## Finding the biaxial strain in the (0001) plane at which HfS2 (CdI2 type) reaches a target band gap

The question addressed here is which biaxial strain in the (0001) plane brings the band gap of HfS2 (CdI2 type) to 1.92 eV, to within 0.01 eV, and it is answered by a series of HSE06@PBE calculations with GPAW 26.7.0. The structures used here were not relaxed in the present calculations but had previously been relaxed with PBE+D3(BJ). Only the settings 0, +0.8, +1.6 and +2.4 % are admissible in the runs, which means that the search proceeds over these values alone.

At 0 %, the starting point of the search, the result is 1.75 eV. The extreme setting used in the first run produced a value that was too low, which leaves only one side of the range open. The run with +1.6 % follows and gives 1.86 eV. From a straight line through the last two points, the target should lie at about +2.47 %. The closest setting that can be used is +2.4 %, which yields 1.91 eV. The result therefore agrees with the target of 1.92 eV within the tolerance, and no further runs are needed.